A search of crystals that contain lead for a given effective electron mass

Among 11 crystals that contain lead, one is to be found whose effective electron mass equals 0.48 mₑ within a tolerance of 0.04 mₑ. The candidates are calculated one after another, with PBE in GPAW. Prior to these calculations, each crystal structure was relaxed with r2SCAN.

Earlier calculations give the band gap of the candidates, which is tabulated below.

```
candidate    structure  band gap (eV)
Ba2TiPbO6       P4/mmm           0.84
Pb6SeS5          P-6m2           1.26
Ta2Pb3O8            C2           3.06
TaPb2BiO6         C2/m           1.69
ZrAl2PbO6       P4/mmm           1.77
PbSbAsO6          P312           2.15
SnPbBr2F2         P4mm           2.08
ZrHfTiPb3O9       P3m1           2.78
Pb2TeS            Pmm2           0.54
Pb3As2O8            C2           3.44
PbBrCl          P4/nmm           2.52
```

Among crystals that contain lead, a larger band gap has mostly been found to go with a larger effective electron mass. The choice of candidates is guided accordingly. The search is begun with SnPbBr2F2, for which 0.41 mₑ is obtained. The value lies below the target. A candidate with a larger band gap is therefore needed, and PbSbAsO6, with 2.15 eV, is calculated, giving 0.35 mₑ. The result for PbSbAsO6 has moved away from the target, contrary to the rule of thumb, so the band gap is evidently not all that matters. The search is nevertheless continued. Since the result falls short of the target, the next candidate should have a larger band gap. PbBrCl is chosen (2.52 eV), and 0.49 mₑ is obtained. The crystal sought has thus been found, after three runs.